### Finding the share of Br replaced by I for a target formation energy in Cs2AgBiBr6 (Fm-3m)

We look for the share of Br replaced by I at which Cs2AgBiBr6 (Fm-3m) has a formation energy of −1.1950 eV/atom. A deviation of up to 0.0100 eV/atom is accepted. The calculations use r2SCAN in VASP 6.6.1. The only settings that can be computed are 0, 33.3, 66.7, 83.3 and 100 %.

The first setting tried is 100 %. The calculation gives −1.1512 eV/atom.

With the starting setting at the edge of what is available and its result above the target, the search can only proceed in one direction. It moves to 83.3 %, where the calculation returns −1.1912 eV/atom. This is within the tolerance of the target. The search stops here.